I looked for the biaxial strain in the (0001) plane at which La2O3 (P-3m1) has a static permittivity of 23.95, allowing 0.10 either way, using PBEsol in VASP 6.6.1. The calculations can only be carried out at -3, -2, -1 and 0 %, so the answer is limited to these settings.

At 0 %, the first calculation gave 26.16. With the extreme setting of the first run giving too high a result, every remaining candidate lay on a single side of it. Of these, -2 % was tried next, and the calculation returned 24.47. A linear estimate based on the last two runs gives about -2.6 %, so I took the nearest available setting, -3 %. It gave 23.95. As this is within the tolerance, no further runs were needed. The search took three runs in total.